This search finds the share of Pb replaced by Ca for which PbI2 (CdI2 type) reaches a volume per atom of 41.564 Å³, with a tolerance of 0.100 Å³. Runs use PET-MAD-S 1.6+D3(BJ) in UPET 0.3.1. The available settings are limited to 0, 25, 50, 75 and 100 %. No other values can be run.

A first calculation at 25 % yields 41.942 Å³. Above target, direction unknown. Next run at 0 %: 42.700 Å³. The step moved away from the target, so 75 % is tried instead: 40.544 Å³. The last two runs, joined by a straight line, meet the target at roughly 40 %. The next run is at 50 %: 41.339 Å³. Look at 25 % and 50 %. No other setting lies between them. The target of 41.564 Å³ falls between their results. But both results miss the tolerance. So the search ends with 50 % as the closest, at 41.339 Å³. Drawing a straight line between the two results gives about 41 %.